### Share of Sn replaced by Hf needed to reach a target band gap in SiGeSn2O8 (C2)

The task is to find the share of Sn replaced by Hf at which SiGeSn2O8 (C2) has a band gap of 3.68 eV, to within 0.10 eV. The calculations use PBE in SIESTA. Before these calculations, the structures had been relaxed with another method, PBEsol. The data set covers the settings 0, 25, 50, 75 and 100 % and no others.

A first calculation at 0 % yields 2.68 eV. Run one used an extreme setting and fell short of the target. With only one direction left to try, 50 % came next and gave 3.37 eV. Drawing a straight line through the last two points gives about 72 % for the target. The nearest setting we can use is 75 %. It gives 3.70 eV. Since this lies within the tolerance, the search is finished.